At which pressure does the density of LaCd (CsCl type) come to 7.474 g/cm³, within 0.020 g/cm³? Calculations with PET-OMAD-S in UPET answer this. No values are stored for settings other than 0, 1, 2 and 3 GPa.

The first run, at 0 GPa, gives 7.185 g/cm³.

It is known that pressure raises the density. With the current value too low, the next setting is 1 GPa, and it gives 7.338 g/cm³.

A linear estimate from the previous two runs gives about 1.9 GPa. Next comes 2 GPa, the nearest available setting, with 7.480 g/cm³.

That result is close enough to 7.474 g/cm³, and the search stops after three runs.